Strain along [1-100] under uniaxial stress needed for a chosen mean nearest-neighbour distance in ZnIn2S4 (P6_3mc)

Which strain along [1-100] under uniaxial stress brings the mean nearest-neighbour distance of ZnIn2S4 (P6_3mc) to 2.4355 Å? We accept results within 0.0007 Å. Each run is done with VASP 6.6.1 at the PBE+D3(BJ) level. Only the settings -3, -2, -1 and 0 % are available for runs.

Run 1 is at 0 % and gives 2.4451 Å. So far the result is too high. From physics, stretching a crystal usually moves its atoms apart. The next setting is chosen on the side this points to. -1 % gives 2.4408 Å.

A straight line through the last two points hits the target near -2.2 %. Running at -2 %, the closest setting, gives 2.4371 Å. We moved in the right direction but fell short. So we go on to -3 %. The result is 2.4334 Å. No setting reaches the target of 2.4355 Å. The results for -3 % and -2 % lie on either side of it. Neither is within the tolerance. The closest is -2 %, with 2.4371 Å. A straight line between the two results reaches the target at about -2.4 %.